## Selecting, from crystals that contain nitrogen, a crystal of given formation energy

Among 10 crystals that contain nitrogen, one with a formation energy of −1.1732 eV/atom within 0.0600 eV/atom is sought. Candidates are calculated one after the other with rev-vdW-DF2 using CP2K.

The following table lists the volume per atom of the candidates, taken from earlier calculations.

| candidate | structure | volume per atom (Å³) |
|---|---|---|
| AlGa2As2N | I-4m2 | 19.110 |
| TiMoN2 | P4/mmm | 9.864 |
| InN | WC type | 13.659 |
| YAlGaN3 | P2_1 | 13.049 |
| TiNbN2 | R-3m | 10.177 |
| Zr2WMoN4 | Cm | 11.203 |
| Nb3Al3N8 | Pm | 13.525 |
| YSc2N3 | Immm | 12.507 |
| InN | zinc blende | 16.184 |
| Zr2AlWN4 | Cm | 11.158 |

In selecting candidates, use is made of the observation, based on earlier results for crystals that contain nitrogen, that a larger volume per atom is mostly associated with a higher formation energy. Starting with TiNbN2, the calculated formation energy is −1.6031 eV/atom. This value is too low, so a crystal with a larger volume per atom is considered next: Zr2AlWN4, whose volume per atom is 11.158 Å³. It gives −1.1649 eV/atom. The deviation from the target lies within the tolerance. This crystal is accordingly the one sought, found after two runs.